### Finding the pressure that gives TaMoTe2S2 (P3m1) a target volume per atom

For TaMoTe2S2 (P3m1), the pressure giving a volume per atom of 21.2 Å³ within 0.1 Å³ is sought through rev-vdW-DF2 calculations in VASP 6.6.1. Within this study, simulations are restricted to 0, 1, 2 and 3 GPa.

Initially, at 0 GPa, the value is 22.1 Å³.
Because pressure lowers the volume per atom, a result that is too high points to 1 GPa as the next setting. This run gives 21.6 Å³.
A straight line through the last two runs reaches the target near 1.8 GPa. The nearest available setting, 2 GPa, gives 21.2 Å³.
Agreement with the target of 21.2 Å³ is within the tolerance, which concludes the search after three runs.